To find the strain along [001] under uniaxial stress that gives SiGeO4 (I4_1md) a mean nearest-neighbour distance of 1.778 Å (within 0.002 Å), I ran UPET with PET-MAD-S 1.6 at several settings. Keep in mind that the settings are limited to -2, -1, 0, +1 and +2 %.

The starting point was -2 %, which gave 1.765 Å.

The value so far is too low. We know that stretching a crystal usually moves its atoms apart. So I tried 0 % next. It gives 1.782 Å.

The target lies between the results at -2 % and 0 %. So I tried -1 %, which lies between them. It gave 1.773 Å.

I could not reach 1.778 Å. The neighbouring settings -1 % and 0 % bracket it, but both results are outside the tolerance. 0 % is closest, with 1.782 Å. A straight line between them crosses the target near -0.4 %.